The goal is a band gap of 2.457 eV for TlPbI3 (Cmcm), give or take 0.005 eV. The question is what biaxial strain in the (001) plane gets there. We use r2SCAN calculations in VASP to find out. Runs were possible at a fixed set of settings only. These were 0, +1.2, +2.4 and +3.6 %.

The first run is at 0 %. It gives 2.522 eV.

With +1.2 %, the value is 2.490 eV. This setting comes next because the first run, at one end of the range, gave a value that was too high. Only one side was left to try.

A straight line through the last two runs hits the target at about +2.4 %. The nearest available setting is +2.4 %. It gives 2.459 eV.

This is close enough to the target of 2.457 eV. The search stops after three runs.